This section describes how I searched 11 crystals that contain selenium for a shear modulus of 17.0 GPa (within 0.7 GPa), computing the shear modulus for each candidate in turn with PET-OMat-S+D3(BJ) in UPET 0.3.1.

From earlier calculations, I have the following values of volume per atom for the candidates.

```
candidate,volume per atom (Å³)
YCuSe2 (P2_1/c),20.2
PtSnSe2S2 (Pm),21.1
Zn4Te2SeS (Pm),24.6
Sc6Te7Se2 (C2/m),27.7
HgCdSe2 (R3m),29.1
ZrSeS (P3m1),23.2
Hg5TeSe4 (I-4m2),30.6
Mg3TeSeS (P3m1),26.7
ZrHf2Se2S4 (P3m1),22.5
Bi4TeSe5 (Cm),29.3
BiSb5Te3Se4S2 (P1),28.0
```

In earlier results for crystals that contain selenium, the ones whose volume per atom is larger mostly have a shear modulus that is lower. This trend, which I apply only within crystals that contain selenium, guided the choice.

1. The first candidate is ZrHf2Se2S4, whose shear modulus comes out as 28.1 GPa.
2. Since the result exceeds the target, the next candidate has a larger volume per atom. I took Sc6Te7Se2 (27.7 Å³) and obtained 21.5 GPa.
3. The value is above the target. Moving to a larger volume per atom, I calculated Bi4TeSe5, whose volume per atom is 29.3 Å³, and found 17.1 GPa.

This crystal is therefore the one I was looking for.